Worked exercise: searching crystals that contain aluminium for a given minimum direct gap

The task is to find, among 12 crystals that contain aluminium, one whose minimum direct gap is 2.2 eV to within 0.1 eV. Each candidate is calculated in turn with PBEsol+D3(BJ) in GPAW. Before these calculations, the structures were relaxed with a different method, PBEsol. The mean atomic mass is already known for every candidate, as listed below.

\begin{tabular}{lrr}
\hline
candidate & structure & mean atomic mass (u) \\
\hline
GaAlSb2 & P3m1 & 85.06 \\
Al2GaInO6 & Cm & 33.45 \\
AlInHgTe4 & I-4 & 121.83 \\
AlGa7N8 & P3m1 & 39.19 \\
Al3InAs4 & Cm & 61.93 \\
AlGa2AsP2 & Imm2 & 50.55 \\
AlGaIn2S6 & P-6m2 & 51.87 \\
Al3GaAsP3 & Cm & 39.81 \\
Al3GaB2N6 & P31m & 21.36 \\
AlGaInP3 & Imm2 & 50.74 \\
AlBiO4 & I-4 & 49.99 \\
AlAuO2 & P6\_3/mmc & 63.99 \\
\hline
\end{tabular}

Since earlier results for crystals that contain aluminium show the minimum direct gap mostly falling as the mean atomic mass rises, we choose candidates with this in mind.

We start with AlBiO4. The calculation gives 2.0 eV. We are below the target, so we move to Al3GaAsP3, with a lower mean atomic mass of 39.81 u. Its result is 1.6 eV. Contrary to the rule of thumb, Al3GaAsP3 takes us further from the target. Other factors besides the mean atomic mass must play a role, and we carry on. Since the value is too low, we look for a lower mean atomic mass. Al3GaB2N6, at 21.36 u, gives 3.9 eV. A straight line through the last two results puts the target at a mean atomic mass of about 35.00 u. Of the remaining crystals, Al2GaInO6 comes nearest (33.45 u), and it gives 2.8 eV. From a straight line through the last two results we estimate a mean atomic mass of 40.04 u. The nearest candidate left is AlGa7N8, with 39.19 u, giving 2.2 eV. This is the crystal we were looking for, so the search ends after five runs.